## Adjusting the biaxial strain in the (001) plane to obtain the required band gap in Cs2PtCl6 (Fm-3m)

This section determines, by PBEsol calculations in VASP, the biaxial strain in the (001) plane that brings the band gap of Cs2PtCl6 (Fm-3m) to 1.894 eV with a tolerance of 0.008 eV. The set of permitted settings is limited to -1.5, -0.75, 0, +0.75 and +1.5 %, and any run must use one of these.

Run one is made at 0 % and gives 1.957 eV. Too high so far. A second run, needed to establish the direction, is made at +1.5 % and returns 1.960 eV. That moved away from the target, so the search turns round to -1.5 %, giving 1.879 eV. On a linear estimate from the two most recent runs, the target lies near -0.94 %. A run at -0.75 %, the nearest available setting, gives 1.919 eV. No setting meets the tolerance. The target of 1.894 eV lies between the results for the neighbouring settings -1.5 % and -0.75 %, but neither is close enough. The nearer is -1.5 %, at 1.879 eV. A straight line between the two results reaches the target at about -1.22 %.

All runs discussed in this section are collected in the table below, in chronological order.

| strain (%) | band gap (eV) |
|---|---|
| 0 | 1.957 |
| 1.5 | 1.960 |
| -1.5 | 1.879 |
| -0.75 | 1.919 |